# Screening films with (11-20) faces for a target surface energy

Using PBEsol in VASP 6.6.1, I calculate the surface energy of 11 films with (11-20) faces one at a time until one reaches 1.294 J/m² within 0.030 J/m². For each candidate, the mean nearest-neighbour distance from earlier calculations is:

| candidate | crystal structure | film | mean nearest-neighbour distance (Å) |
|---|---|---|---|
| InCuO2(11-20) | P3m1 | 6.9 Å | 1.97 |
| YZnPO(11-20) | R-3m | 5.8 Å | 2.26 |
| Y2MgC2(11-20) | P-6m2 | 7.5 Å | 2.24 |
| Al2In3Sb4As(11-20) | R3m | 4.4 Å | 2.64 |
| MgZrSb2(11-20) | R-3m | 4.0 Å | 2.81 |
| SnPbSeS(11-20) | R3m | 8.4 Å | 2.70 |
| Zr2Hf2CN3(11-20) | P-3m1 | 7.9 Å | 2.16 |
| Al4PN3(11-20) | P3m1 | 8.2 Å | 1.91 |
| GaIn4As3P2(11-20) | R3m | 4.2 Å | 2.48 |
| Al4GaSb4P(11-20) | R3m | 4.3 Å | 2.52 |
| Ga2CO(11-20) | P3m1 | 9.9 Å | 1.93 |

Earlier results for films with (11-20) faces show that those with a larger mean nearest-neighbour distance mostly have a smaller value of surface energy. I use this to choose the next candidate.

The search begins with SnPbSeS(11-20). Its surface energy is 0.302 J/m². The result is below the target. Next is YZnPO(11-20), with a smaller mean nearest-neighbour distance of 2.26 Å, which gives 1.095 J/m². A linear estimate from the last two results gives a mean nearest-neighbour distance of roughly 2.15 Å. The closest remaining candidate is Zr2Hf2CN3(11-20) (2.16 Å), which yields 3.040 J/m². Drawing a straight line through the last two points, I expect the target near a mean nearest-neighbour distance of 2.25 Å. I take Y2MgC2(11-20), at 2.24 Å the nearest one left, and get 1.275 J/m². That matches the target of 1.294 J/m² within the tolerance, and I stop after four runs.